**Search among crystals of space group I4/mmm for a specified longitudinal speed of sound**

This section describes a search among 10 crystals of space group I4/mmm for a longitudinal speed of sound of 4.76 km/s (tolerance 0.10 km/s). Candidates were calculated sequentially with PET-OMAD-S in UPET 0.3.1. The following table gives the known mean atomic mass for every candidate.

```
candidate   mean atomic mass (u)
Hf2Au                     184.65
Hf2Hg                     185.86
Zn2Pd3                     90.00
Sr5CaBi2N2                 92.42
CaRh2P2                    61.57
Ca2ZnN2                    34.71
K2HgO2                     62.16
YPd2Si2                    71.58
Ca4CCl4                    34.90
BaRu2As2                   97.86
```

Among crystals of space group I4/mmm, a higher mean atomic mass has in earlier results mostly gone with a lower longitudinal speed of sound. The selection of candidates was guided accordingly. The calculation for CaRh2P2, the first candidate, gives 6.01 km/s. Since the result is too high, a candidate with a higher mean atomic mass was selected, namely BaRu2As2 (97.86 u), which gives 4.06 km/s. A linear estimate from the two most recent results places the target near a mean atomic mass of 84.83 u. The nearest remaining candidate is Zn2Pd3, with 90.00 u, which yields 4.62 km/s. As the result falls short of the target, we turned to YPd2Si2, whose mean atomic mass is lower (71.58 u). The calculated value is 5.34 km/s. After four runs, the search was stopped without a match. On the basis of the results obtained and the rule used to guide the search, the crystal sought should have a mean atomic mass between 71.58 u and 90.00 u, but none of the untried candidates falls within this range. The closest value found was that of Zn2Pd3, at 4.62 km/s.